We look for the share of Ti replaced by Hf that brings the lattice parameter a of Ti2SiGe (Pmmm) to 3.801 Å within 0.010 Å, using PBE in VASP. Only 0, 25, 50, 75 and 100 % are available as settings for the runs.

We start at 100 % and obtain 3.928 Å. We start at the end of the available settings, and the value comes out too high. The remaining settings all lie on one side, so we take 50 % next and find 3.807 Å. We accept this result, since it falls within the tolerance around the target 3.801 Å. The search ends after two runs.